# Finding a crystal with a given density among crystals that contain gallium

One candidate at a time, the density is calculated with PET-MAD-S 1.6 in UPET until one of 12 crystals that contain gallium gives 4.7 g/cm³ within 0.1 g/cm³. Candidates with their known mean atomic mass:

```
candidate   structure  mean atomic mass (u)
YScGaN3          C2/m                  40.9
Ga2BiN3            Cm                  65.1
AlGaF6         P4/mmm                  26.3
AlGa2InSe6         R3                  75.5
Ga2AsP           P3m1                  61.3
Al2GaN3            Cm                  27.6
Al3GaSb4          R3m                  79.7
Ga2CuSbS2       I-4m2                  64.8
MgAlGaO4          R3m                  26.4
Ga7As6P            R3                  69.2
AlGa2SbAs2      I-4m2                  73.0
Li2Mg4GaAg     P4/mmm                  36.1
```

Among crystals that contain gallium, those with a higher mean atomic mass have mostly had a higher density in earlier results. The choice follows this trend. Starting with Li2Mg4GaAg, the density comes out as 3.3 g/cm³. Being below the target, this result points to a crystal with a higher mean atomic mass. Ga2AsP, whose mean atomic mass is 61.3 u, gives 4.7 g/cm³. This crystal is the one sought. Search complete.